Which of these 10 crystals that contain scandium has a Debye temperature of 461.51 K, within 10.00 K? I answered this with SevenNet-l3i5 calculations in SevenNet 0.13.0, one candidate after another.

For reference, here is the volume per atom of every candidate from earlier calculations.

| candidate | structure | volume per atom (Å³) |
|---|---|---|
| CuScO2 | R-3m | 13.041 |
| Sc3CuO | Pm-3m | 16.165 |
| YScAl2N4 | P2/m | 10.778 |
| ScAlO3 | R32 | 10.339 |
| YSc4GaN6 | P2/m | 11.842 |
| Sc2Zn3O6 | R3m | 12.589 |
| ScNbO4 | P2_1 | 11.306 |
| Sc3AlCd2O8 | R-3m | 12.741 |
| Sc3InO6 | Cm | 12.735 |
| YScN2 | P4/mmm | 13.325 |

In earlier results for crystals that contain scandium, the volume per atom and the Debye temperature mostly move in opposite directions, with a larger volume per atom usually meaning a lower Debye temperature. This guides my choice.

1. Starting with CuScO2, I obtain a Debye temperature of 423.36 K.
2. The value falls short, so the next candidate is Sc2Zn3O6, with the smaller volume per atom of 12.589 Å³. I get 476.52 K.
3. Going by a straight line through the last two results, the target lies near a volume per atom of 12.717 Å³. The closest remaining candidate is Sc3InO6, at 12.735 Å³, which gives 462.10 K.

This is the crystal I was looking for.